The aim is to find the biaxial strain in the (0001) plane for which MoSe2 (P6_3/mmc) has a volume per atom of 20.2 Å³, with a tolerance of 0.1 Å³. Each run is a calculation with PET-MAD-S 1.6+D3(BJ) in UPET 0.3.1. Results can be looked up for the settings -1.6, -0.8, 0, +0.8 and +1.6 %, but not for any intermediate setting.

At 0 %, the first run gives 20.7 Å³. We know that stretching a crystal usually gives it more volume. With the value too high, the next run uses -1.6 % and gives 20.2 Å³. With 20.2 Å³ at -1.6 %, the target of 20.2 Å³ is met, after two runs.